Locating a wanted band gap among crystals that contain indium

I ask which of 11 crystals that contain indium has a band gap of 0.70 eV, within 0.06 eV, and calculate the band gap for one candidate at a time with r2SCAN+D3(BJ) in VASP. Before these calculations I relaxed the crystal structures with a different method, r2SCAN. Known beforehand is the mean atomic mass of each candidate. It is listed here.

```
candidate,mean atomic mass (u)
InTlCu2Se4 (I-4),95
AlInSbP (R3m),74
AlGa2InSb4 (P3m1),96
InTe (Immm),121
In3BiP2 (I-4m2),103
Al5In2As6P (Cm),60
In6AsP5 (C222),77
AlIn3N4 (P6_3mc),53
AlIn2SbN2 (P3m1),68
AlGa2InP4 (P3m1),51
AlGa2InAs4 (P3m1),73
```

In earlier results for crystals that contain indium, crystals with a higher mean atomic mass mostly had a smaller band gap. I rely on this when picking the next candidate.

AlInSbP comes first and gives 0.51 eV.

Since the result lies below the target, I choose a candidate with a lower mean atomic mass. It is AlGa2InAs4 (73 u), and the result is 0.69 eV.

With this result the crystal matches the target, and I stop.